This search looks for the biaxial strain in the (110) plane that brings the Young's modulus of HfPtGe (half-Heusler) to 178.18 GPa, to within 0.70 GPa, using PBEsol in Quantum ESPRESSO 7.5. Runs are available at -1, 0, +1 and +2 % and at no other settings.

To begin with, a run at 0 % gives 173.96 GPa.

The result lies below the target. To find out which way to go, a second run is made at +2 %, and it gives 163.75 GPa.

A linear estimate from the last two runs points to roughly -0.8 %, so the next run uses the nearest available setting, -1 %, and yields 177.93 GPa.

The result sits close enough to the target to count as a hit, and the search finishes after three runs.